Ga2InAs2P (P3m1): the strain along [11-20] under uniaxial stress at which a target volume per atom is reached

Sought is the strain along [11-20] under uniaxial stress at which Ga2InAs2P (P3m1) has a volume per atom of 23.471 Å³ (within 0.020 Å³). Calculations with LDA in SIESTA are used for this. Runs may be carried out at 0, +1, +2 and +3 %, and at no other settings.

The search is started at 0 %, where 23.363 Å³ results.

Because stretching a crystal usually gives it more volume, a value that is too low indicates on which side the next setting should lie. The setting +1 % was taken and yielded 23.481 Å³.

This result is accepted, as it falls within the tolerance of the target. The search required two runs.